The search looked for a maximum zone-centre phonon frequency without LO shift of 367.78 cm⁻¹, within 20.00 cm⁻¹, among 8 crystals that contain strontium. Each candidate was calculated in turn in UPET at the PET-OMat-S level. Earlier calculations had given the mean nearest-neighbour distance for each candidate, listed in the table below.

```
candidate  structure  mean nearest-neighbour distance (Å)
SrRu2PbO6      Fm-3m                                2.155
SrTi2Si2        P4mm                                2.615
SrGaNO2       P4/mmm                                2.156
SrHfSb2         R-3m                                3.040
SrNiSi2O6       C2/c                                1.762
SrHfFe2O6        R32                                2.028
Sr2SbCl         P3m1                                3.079
Sr2CdMoS6       I4/m                                2.558
```

In earlier results for crystals that contain strontium, those with a larger mean nearest-neighbour distance tended to have a lower maximum zone-centre phonon frequency without LO shift. Candidates were chosen with this in mind.

1. SrNiSi2O6 was calculated first. Its maximum zone-centre phonon frequency without LO shift was 996.97 cm⁻¹.
2. A candidate with a larger mean nearest-neighbour distance was needed because the result was too high. Sr2CdMoS6, with 2.558 Å, gave 367.88 cm⁻¹.

The search ended here, since this was the crystal that had been sought.